The question is which of 9 films that contain iron has a maximum atomic spin moment of 2.75 μB, within 0.06 μB. The maximum atomic spin moment is calculated with PBEsol in the unnamed plane-wave code, one candidate after the other. Below is the density of states near the Fermi level for each candidate. These values come from earlier calculations.

| candidate | crystal structure | film | DOS within 0.2 eV of the Fermi level (states/eV per atom) |
|---|---|---|---|
| FeCo2Ni3(110) | P4mm | 5.2 Å | 1.4 |
| MnFe2Ni9(0001) | P-3m1 | 18.2 Å | 0.8 |
| Fe3Co4Ni6Pt2(100) | – | 11 Å, Pt at the surface | 1.2 |
| V2AlFe3(101) | P4/mmm | 10.8 Å | 0.7 |
| FeNi(100) | C2/m | 16.2 Å | 1.0 |
| Mn2Fe3(001) | Fmmm | 9.9 Å | 1.4 |
| FeGe(001) | P2_13 | 4.6 Å | 0.9 |
| Fe2Sb3As(010) | – | 13 Å, As at the surface | 0.6 |
| Fe2SnSb3(010) | – | 13 Å, Sn at the surface | 0.6 |

Among films that contain iron, a higher density of states near the Fermi level mostly goes with a larger maximum atomic spin moment. Earlier results show this, and the search uses it.

The first candidate is FeGe(001). Its maximum atomic spin moment comes out as 2.15 μB.

Too low. We pick a candidate with a higher density of states near the Fermi level, Fe3Co4Ni6Pt2(100) (1.2 states/eV per atom). The result is 2.70 μB.

The search is complete. This is the crystal it was looking for.